Our goal here: a band gap of 4.34 eV for BN (P-6m2), within 0.01 eV, by choosing the right biaxial strain in the (0001) plane. All runs are done with rev-vdW-DF2 in Quantum ESPRESSO. Calculations are limited to this set: -3, -2, -1 and 0 %.

The first run, at 0 %, gives 4.29 eV.

The first run, at the outermost setting, gave a value that is too low. With that, the search can only move in one direction. Next comes -2 %, with a result of 4.39 eV.

The linear estimate from the last two runs is about -1.0 %. At -1 %, the nearest available setting, we get 4.34 eV.

This is within the tolerance of the target, so the search stops here.